# Target minimum direct gap for BaTiO3 (P4mm), varying the biaxial strain in the (100) plane

Goal: find the biaxial strain in the (100) plane at which the minimum direct gap of BaTiO3 (P4mm) reaches 3.769 eV, within 0.010 eV. Calculations with G0W0@PBE in VASP answer this. These calculations use structures previously relaxed with PBEsol. Calculations are available at -1.5, -0.75, 0, +0.75 and +1.5 % and at no other settings.

A first calculation at 0 % yields 3.667 eV. The value is below the target. A single run says nothing about direction, so -0.75 % is tried as well and gives 3.583 eV.

The last two runs give a linear estimate of about +0.91 %. Nearest available: +0.75 %, with 3.722 eV. A straight line through the last two runs reaches the target at about +1.26 %. The nearest available setting is +1.5 %, which gives 3.774 eV. This is within the tolerance, so the search ends.